Finding a crystal with a chosen density among crystals of space group Pm

The aim is to find which of 9 crystals of space group Pm has a density of 4.146 g/cm³, within 0.200 g/cm³. The density is calculated for one candidate at a time with PW91 in SIESTA.

Each candidate's mean atomic mass is known in advance and is given in the following table.

```
candidate	mean atomic mass (u)
CoNi2IrSi4	60.1
Ni4Si3Ge	49.0
TiV2WO8	38.5
ZrCoNi2Si4	47.5
Li2Sb2SeS3	54.1
Ni2Ir2Si3Ge	82.3
HfTi3Si4	54.3
Zr2Si3GeN8	32.2
TiIr2WO8	62.0
```

The choice was guided by earlier results for crystals of space group Pm, among which those with a higher mean atomic mass mostly also have a higher density.

1. The first candidate is TiV2WO8, and its density comes out as 5.992 g/cm³.
2. Too high, so a crystal with a lower mean atomic mass is tried: Zr2Si3GeN8, at 32.2 u, which gives 4.163 g/cm³.

This is within the tolerance, and the search ended after two runs with this crystal.